## Finding a crystal of the required substitution energy among chlorine-doped crystals

Runs with PBE in VASP are made on 10 chlorine-doped crystals, one candidate at a time, to find one with a substitution energy of 2.435 eV to within 0.200 eV.

For each candidate, the change in volume per atom from previous calculations is listed below.

| candidate | crystal structure | defect | change in volume (%) |
|---|---|---|---|
| BaSr2Ti3O9 | P-3m1 | Cl-doped, cell of 30 atoms | 4.39 |
| Al2P3H3O9 | P6_3/m | Cl-doped, cell of 34 atoms | 5.60 |
| AlGaO3 | Cm | Cl-doped, cell of 30 atoms | 5.59 |
| ZrTe | NiAs type | Cl-doped, cell of 36 atoms | -1.06 |
| Cd3TeSeS | P3m1 | Cl-doped, cell of 36 atoms | 2.23 |
| Sn2SeS3 | R-3m | Cl-doped, cell of 24 atoms | 0.98 |
| CsLaS2 | R-3m | Cl-doped, cell of 28 atoms | -0.28 |
| ZnGaTlO4 | R3m | Cl-doped, cell of 28 atoms | 4.93 |
| HfC | rock salt | Cl-doped, cell of 32 atoms | 2.48 |
| Ca3PbF8 | Pm-3m | Cl-doped, cell of 24 atoms | 5.70 |

Previous results suggest that, for chlorine-doped crystals, the substitution energy is mostly higher where the change in volume per atom is larger. Candidates are picked with this in mind.

First up is Cl-doped Ca3PbF8, which gives 3.158 eV.

As the result is above the target, the next candidate should have a smaller change in volume per atom. Cl-doped ZnGaTlO4, at 4.93 %, comes out at 2.311 eV.

That matches the target of 2.435 eV. Search closed after two runs.